We want the biaxial strain in the (0001) plane at which Zn2HgS3 (P3m1) has a volume per atom of 21.265 Å³. A tolerance of 0.030 Å³ is allowed. The runs use PBEsol in VASP. Runs are possible only at -1, -0.5, 0, +0.5 and +1 %.

We start at 0 %. The result is 21.185 Å³. We try +1 % next, because the value is too low and stretching a crystal usually gives it more volume. The run gives 21.460 Å³. From the last two runs, a linear estimate gives about +0.29 %. The closest setting we can use is +0.5 %. This gives 21.322 Å³. The search ends without a match. The target of 21.265 Å³ falls between the results for 0 % and +0.5 %. These are neighbouring settings, but both miss the tolerance. We report +0.5 %, which gives 21.322 Å³. Linear interpolation puts the target near +0.29 %.